The aim was to find, among 9 films that contain antimony, one whose electron affinity is 3.814 eV to within 0.020 eV, calculating candidates one after another with PBE+D3(BJ) in SIESTA 5.4.2. Each structure was first relaxed with PBE, and these calculations started from the result.

For each candidate the band gap is already known from earlier calculations:

| candidate | crystal structure | film | band gap (eV) |
|---|---|---|---|
| In4SbAs3(11-20) | P3m1 | 6.7 Å | 0.94 |
| GaIn2Sb2As(010) | Cm | 6.7 Å | 0.41 |
| Ga5Sb2As3(010) | Cm | 8.4 Å | 0.96 |
| Al2Ga3Sb5(100) | I-4m2 | 8.8 Å | 0.69 |
| Al4SbAsP2(010) | Cm | 10.1 Å | 0.69 |
| Sb4Te5Se(010) | Cm | 4.2 Å | 1.51 |
| GaAlSb2(010) | Pmc2_1 | 7.6 Å | 0.81 |
| AlGa2Sb2As(010) | Imm2 | 4.3 Å | 1.18 |
| Ga4InSb5(11-20) | R3m | 8.9 Å | 0.65 |

The choice is guided by earlier results for films that contain antimony, in which a larger band gap mostly came with a smaller electron affinity. The first candidate is Al4SbAsP2(010), whose electron affinity comes out as 4.363 eV. The value is above the target, and the next candidate therefore has a larger band gap. For AlGa2Sb2As(010), with 1.18 eV, the result is 3.611 eV. Joining the last two results by a straight line suggests a band gap of roughly 1.05 eV. The closest remaining candidate is Ga5Sb2As3(010), at 0.96 eV, which yields 3.735 eV. A linear estimate from the last two results points to a band gap of about 0.82 eV. Among those left, GaAlSb2(010) (0.81 eV) is closest, with a result of 3.810 eV. With this the target of 3.814 eV is met within the tolerance, and this crystal is the answer.